The task is to find, among 11 crystals of space group P3m1, a crystal whose maximum zone-centre phonon frequency without LO shift is 242 cm⁻¹. A deviation of 20 cm⁻¹ is allowed. The calculations use PET-OMat-S in UPET, one crystal after another. Each candidate's bulk modulus is known from earlier calculations and is shown in the table.

| candidate | bulk modulus (GPa) |
|---|---|
| AlIn2BAs4 | 60.8 |
| V8Al2C3N3 | 211.4 |
| Fe2Co7Pd | 146.8 |
| TaNbCrN3 | 266.8 |
| In3CoCu | 82.7 |
| GaInSb2 | 39.2 |
| AlB3P2N2 | 171.8 |
| Cd4Te2SeS | 40.1 |
| TiCoN2 | 221.5 |
| TaW2CN2 | 350.0 |
| AlGeP | 72.3 |

What do earlier results tell us? For crystals of space group P3m1, the maximum zone-centre phonon frequency without LO shift is mostly higher when the bulk modulus is higher. We pick candidates with this in mind.

For GaInSb2, the first candidate, we get 190 cm⁻¹.

This is too low. So we pick a crystal with a higher bulk modulus: AlIn2BAs4, with 60.8 GPa. It gives 569 cm⁻¹.

By a linear estimate, the target needs a bulk modulus of about 42.2 GPa. The nearest crystal left is Cd4Te2SeS, with 40.1 GPa. Its value is 251 cm⁻¹.

This crystal is the one we were looking for.